**A search for Debye temperature among crystals of space group Cm**

Among 10 crystals of space group Cm, which one reaches a Debye temperature of 322.1 K, within 10.0 K? Calculations with HSE06 in the unnamed plane-wave code go through them one at a time. The table below gives the known mean atomic mass of each candidate.

\begin{tabular}{lr}
\hline
candidate & mean atomic mass (u) \\
\hline
Mg2Cd2Te3S & 86 \\
Zn3Be3TeSe5 & 62 \\
AlB2SbAsP & 46 \\
Mg2Cd2TeS3 & 62 \\
Al2B4Sb2AsP3 & 42 \\
Zr4Si3Ge5 & 68 \\
GaCdCuS3 & 57 \\
Al2B4Sb2As3P & 50 \\
BaSr3CaO5 & 52 \\
ZnGaCuS3 & 49 \\
\hline
\end{tabular}

The choice is guided by a trend seen earlier for crystals of space group Cm: those with a higher mean atomic mass tend to have a lower Debye temperature.

1. The search opens with ZnGaCuS3, and the result is 358.5 K.
2. The result is above the target. Moving to a higher mean atomic mass, we try BaSr3CaO5 (52 u), which gives 421.4 K.
3. Contrary to the rule of thumb, BaSr3CaO5 moved the result away from the target. Other factors besides mean atomic mass are at work, so the search continues. We need a lower value, so we move to a higher mean atomic mass. Zn3Be3TeSe5 has 62 u and gives 326.1 K.

This is the crystal we were looking for, found after three runs.